**Biaxial strain in the (100) plane as a means of setting the band gap of HfO2 (P4_2/nmc)**

The aim is to identify the biaxial strain in the (100) plane for which HfO2 (P4_2/nmc) exhibits a band gap of 4.59 eV within 0.01 eV. The calculations employ PBEsol as implemented in VASP 6.6.1. The available runs are restricted to settings of -3.6, -2.4, -1.2 and 0 %.

At -2.4 %, the first result is 4.42 eV.

The first value is below the target, and a single point cannot show the trend. A run at 0 % therefore follows, giving 4.59 eV. This falls within the tolerance, and the search is accordingly concluded.